Tuning the volume per atom of FeGe2 (I4/mcm) through the biaxial strain in the (001) plane

The target for FeGe2 (I4/mcm) is a volume per atom of 14.24 Å³, within 0.04 Å³. The setting to find is the biaxial strain in the (001) plane, and PBEsol calculations in GPAW are used for it. Calculations can be done at -2, -1, 0, +1 and +2 % and at no other setting.

At 0 %, the result is 13.81 Å³. The value so far is too low. Since stretching a crystal usually gives it more volume, the next setting to try is +2 %. It gives 14.24 Å³. That is within the tolerance, so the search stops here.